This search uses PBE in CP2K 2026.2 to find out at which biaxial strain in the (001) plane the volume per atom of MgSc6CdC2 (Fm-3m) comes to 20.05 Å³, within 0.05 Å³. The available settings are limited to -1.5, 0, +1.5 and +3 %.

Run one is at 0 % and comes out at 19.31 Å³. +1.5 % comes next, because the value is too low and stretching a crystal usually gives it more volume. This run gives 19.64 Å³.

A linear estimate from the last two runs points to about +3.4 %. The closest setting we can use is +3 %, and it gives 20.02 Å³. This result is within tolerance, and the search is done.